Finding the strain along [001] under uniaxial stress at which WSi2 (I4/mmm) reaches a given product of resistivity and mean free path

Our task is to locate the strain along [001] under uniaxial stress that brings the product of resistivity and mean free path of WSi2 (I4/mmm) to 49.27 ×10⁻¹⁶ Ω m², within 0.20 ×10⁻¹⁶ Ω m², by means of r2SCAN calculations in the unnamed plane-wave code. The admissible settings for a run are -1.5, 0, +1.5 and +3 %. No other values can be treated.

A first calculation at +1.5 % gives a value of 50.71 ×10⁻¹⁶ Ω m². Because the value is too high and its dependence on the setting is not yet known, a second run follows at 0 %. It gives 51.72 ×10⁻¹⁶ Ω m². A straight line through the last two runs reaches the target at about +3.6 %. The nearest available setting is +3 %, which gives 49.19 ×10⁻¹⁶ Ω m². This lies within the tolerance of the target, and the search ends here after three runs.